This memo tracks a search on SrZrO3 (Pnma). The biaxial strain in the (001) plane is varied until the band gap is 3.71 eV within 0.01 eV. All runs use PBEsol in VASP. The run grid is fixed at 0, +0.75, +1.5 and +2.25 %. Points between these settings cannot be run.

At 0 %, the first calculation gives 3.74 eV. The first run used a setting at the end of the range. Its result was too high. Only settings on one side remain. The next run uses +1.5 %. It gives 3.62 eV.

The target lies between the results at 0 % and +1.5 %. Next is +0.75 %, between them. It gives 3.71 eV. The result is close enough to 3.71 eV. The search ends here, after three runs.

The runs above are summarized in the table below, oldest first.

```
strain (%)	band gap (eV)
0	3.74
1.5	3.62
0.75	3.71
```